# Locating the share of S replaced by Se at which WMoS4 (single layer) reached the desired lattice parameter b

Calculations with PBEsol in VASP were made to find at which share of S replaced by Se the lattice parameter b of WMoS4 (single layer) would come to 5.496 Å, with a tolerance of 0.010 Å. No settings other than 0, 25, 50, 75 and 100 % could be used for the runs.

At 75 %, the first calculation yielded 5.606 Å. As the result lay above the target and the direction was not yet known, a second run was made at 100 %. This gave 5.667 Å. A straight line through the last two runs reached the target at about 30 %. The nearest available setting was 25 %, which gave 5.494 Å. The run at 25 %, with 5.494 Å, met the target. In all, three runs had been made.